Lattice parameter a of Fe3CoNi2 (Pmmm) as a function of pressure

Target: a lattice parameter a of 2.505 Å ± 0.005 Å for Fe3CoNi2 (Pmmm). Parameter varied: pressure. Method: CHGNet 0.3.0, the chgnet package. The protocol allows calculations at 0, 2.5, 5 and 7.5 GPa and at no intermediate or further settings.

At 0 GPa the first result is 2.540 Å. At this stage the result is too high, and pressure usually shortens the lattice parameters. Setting 5 GPa is therefore run next. It gives 2.459 Å. On a linear estimate the target lies at about 2.2 GPa. Of the settings available, 2.5 GPa is nearest. It gives 2.507 Å. This meets the target of 2.505 Å within the tolerance, and the search stops here.